Finding the biaxial strain in the (001) plane that gives NbAlO4 (C2/m) the wanted volume per atom

We look for the biaxial strain in the (001) plane at which NbAlO4 (C2/m) has a volume per atom of 11.494 Å³, within 0.040 Å³, and run PBE calculations in the unnamed code to find it. Only -4.5, -3, -1.5 and 0 % are available as settings for the runs.

Starting at 0 %, we obtain 12.053 Å³. So far the result is too high. We know that stretching a crystal usually gives it more volume, so the next run uses −1.5 % and gives 11.813 Å³. A straight line through the last two runs reaches the target at about −3.5 %. The nearest available setting is −3 %, which gives 11.592 Å³. Since the last step helps but is too small, we go on to −4.5 % and obtain 11.415 Å³. Our runs at −4.5 % and −3 % enclose 11.494 Å³, but both miss it by more than the tolerance, and no setting lies between them. We therefore report −4.5 % as the closest, with 11.415 Å³. A linear estimate places 11.494 Å³ at about −3.8 %.